**Tuning the lattice parameter a of Zr2Hf2SeS7 (Cm) by pressure**

To establish the pressure at which the lattice parameter a of Zr2Hf2SeS7 (Cm) equaled 12.361 Å to within 0.030 Å, a series of PET-OMat-S+D3(BJ) calculations was run in UPET 0.3.1. Only the settings 0, 2, 4 and 8 GPa were available for the calculations.

The search began at 0 GPa, which gave 12.504 Å. The next step followed from the fact that pressure usually shortens the lattice parameters. Given that the value so far was too high, 4 GPa was evaluated and produced 12.212 Å. A linear estimate from the last two runs placed the target near 2.0 GPa. The run at 2 GPa, the closest available setting, yielded 12.345 Å. This value fell within the tolerance, so the search was concluded after three runs.